Which of these 13 crystals of space group Amm2 that contain nickel reaches a shear modulus of 78 GPa within 3 GPa? Running them in turn with PET-OMat-S in UPET.

Below is the volume per atom for every candidate, taken from earlier calculations.

```json
[
  {"candidate": "Fe3Co4Ni", "volume per atom (Å³)": 10.7},
  {"candidate": "Mn3CoNi2P3", "volume per atom (Å³)": 11.3},
  {"candidate": "Co5NiP3", "volume per atom (Å³)": 10.7},
  {"candidate": "FeNiCu5Pt", "volume per atom (Å³)": 12.3},
  {"candidate": "TaCo4Ni2Mo", "volume per atom (Å³)": 11.8},
  {"candidate": "Hf3CoNi2P3", "volume per atom (Å³)": 13.9},
  {"candidate": "SrTiZnNi2", "volume per atom (Å³)": 18.8},
  {"candidate": "Co2Ni4P3", "volume per atom (Å³)": 10.9},
  {"candidate": "Ti2TaNiPd2Ge3", "volume per atom (Å³)": 15.3},
  {"candidate": "Zr2HfAl3Ni3", "volume per atom (Å³)": 15.9},
  {"candidate": "CoNiB2", "volume per atom (Å³)": 7.9},
  {"candidate": "Al2NiCu2Ag3", "volume per atom (Å³)": 14.6},
  {"candidate": "MnFeNi5Pd", "volume per atom (Å³)": 11.8}
]
```

For crystals of space group Amm2 that contain nickel, a larger volume per atom mostly goes with a lower shear modulus. That is from earlier results. We use it to pick the next candidate.

1. Run 1 is FeNiCu5Pt. Its shear modulus comes out at 56 GPa.
2. Under target, so smaller volume per atom next. Candidate Fe3Co4Ni, volume per atom 10.7 Å³. Result: 78 GPa.

Fe3Co4Ni meets the target with 78 GPa. Done after two runs.